**Data for crystals of space group P2: locating a given formation energy**

This section records a search among 12 crystals of space group P2 for one with a formation energy of −2.363 eV/atom, with a tolerance of 0.100 eV/atom. Candidates are calculated one after another with PBEsol using VASP 6.6.1. The table below gives the volume per atom of each candidate, taken from earlier calculations.

```
candidate    volume per atom (Å³)
YScTaNbO8                   11.98
HfTiMoSi6                   14.25
ZnHgS2                      19.80
TaNbAl2O8                   10.04
Hf2TiSi3O12                 15.63
TiVMoSi6                    13.17
SiGeSnS6                    29.87
HfTa2Si2Ge4                 15.71
NaInW2O8                    12.19
TaAl2BiO8                   10.44
Hf2N2O                      12.25
ZnCd5SeS5                   24.30
```

In earlier results for crystals of space group P2, a higher formation energy was mostly found where the volume per atom was larger. This relation, limited to crystals of space group P2, is used to select candidates.

First, SiGeSnS6 is calculated, giving a formation energy of −0.220 eV/atom.

This is too high, so the next candidate has a smaller volume per atom: ZnHgS2, with 19.80 Å³. It gives −0.358 eV/atom.

Too high, so the search moves to a smaller volume per atom. TaNbAl2O8, at 10.04 Å³, yields −2.982 eV/atom.

The last two results, taken on a straight line, point to a volume per atom of about 12.34 Å³. Of those still untried, Hf2N2O (12.25 Å³) lies closest, and it gives −2.295 eV/atom.

The search therefore ends here, after four runs, with this crystal as the answer.